Target: a maximum zone-centre phonon frequency without LO shift of 349.30 cm⁻¹ ± 20.00 cm⁻¹. Candidates: 12 crystals that contain gallium. Method: PET-MAD-S 1.6, UPET 0.3.1, one candidate per run.

The volume per atom of each candidate is known from earlier calculations and is listed below.

| candidate | structure | volume per atom (Å³) |
|---|---|---|
| Al5GaAs3P3 | Cm | 21.7 |
| Ga2Sb3AsP4 | R3m | 28.6 |
| HfGaAs2F | P-6m2 | 20.3 |
| GaIn5SbAs5 | P3m1 | 28.5 |
| LiGa2 | fluorite | 16.9 |
| Y2Ga5N7 | R-3m | 10.8 |
| GaAgTeSe | P3m1 | 28.3 |
| AlGaAg6F12 | R-3m | 13.9 |
| GaIn2Sb3N6 | Cm | 18.0 |
| VGaS4 | Cmmm | 18.9 |
| Al2Ga3InP3N3 | P31m | 15.8 |
| LiGa2Ge | Heusler | 17.6 |

The choice is guided by earlier results for crystals that contain gallium: in most of them, a larger volume per atom is accompanied by a lower maximum zone-centre phonon frequency without LO shift. The calculation of AlGaAg6F12, as first candidate, yields 664.09 cm⁻¹. Too high. Moving to a larger volume per atom, the search takes Al5GaAs3P3, whose volume per atom is 21.7 Å³, and obtains 429.27 cm⁻¹. Above target. Next: GaAgTeSe, larger volume per atom (28.3 Å³). Result: 276.85 cm⁻¹. After three runs, the search was stopped. The selection rule, applied to the data collected, places the required volume per atom between 21.7 Å³ and 28.3 Å³. No untried candidate lies within these bounds. Nearest result: GaAgTeSe, with 276.85 cm⁻¹.